We seek the biaxial strain in the (0001) plane that brings the density of HfVN2 (P-6m2) to 10.666 g/cm³, within 0.030 g/cm³, using PBEsol calculations in VASP. Runs can be made only at -1.2, 0, +1.2 and +2.4 %.

First run, at +2.4 %: 10.467 g/cm³. The value so far is too low. Since stretching a crystal usually lowers its density, the next setting is 0 %, on the side this indicates. It gives 10.835 g/cm³. A straight line through the last two runs reaches the target at about +1.1 %. The nearest available setting is +1.2 %, which gives 10.649 g/cm³. The target is 10.666 g/cm³, and this result is within the tolerance. Total: three runs.